Goal: the pressure at which the mean nearest-neighbour distance of BiFeO3 (R3m) reaches 1.9575 Å, within 0.0020 Å. Calculations with PBEsol in VASP 6.6.1 answer this. Runs are possible only at 0, 4, 8, 12 and 16 GPa.

We start at 0 GPa and obtain 1.9872 Å. It is known that pressure usually brings the atoms closer together. With the value too high, the next setting is 8 GPa, and it gives 1.9649 Å. By a straight line through the last two points, the target lies near 10.7 GPa. At 12 GPa, the closest available, the result is 1.9579 Å. That lies within tolerance of the target of 1.9575 Å. The search ends after three runs.

All runs described above, in the order made:

```json
[
  {"pressure (GPa)": 0, "mean nearest-neighbour distance (Å)": 1.9872},
  {"pressure (GPa)": 8, "mean nearest-neighbour distance (Å)": 1.9649},
  {"pressure (GPa)": 12, "mean nearest-neighbour distance (Å)": 1.9579}
]
```